For CdHgI4 (P-4m2), what biaxial strain in the (001) plane gives a mean nearest-neighbour distance of 2.841 Å within 0.001 Å? Calculations with PBE+D3, done in CP2K 2026.2, will tell us. The calculations can only be run at the following settings: -2.25, -1.5, -0.75 and 0 %.

To start, we try 0 %, which gives 2.844 Å.

The result so far is too high. Since stretching a crystal usually moves its atoms apart, the next setting should lie on the side that corrects this, so we ran −0.75 %, which gave 2.841 Å.

This meets the target within the tolerance, and the search stops here. All together, two runs were made.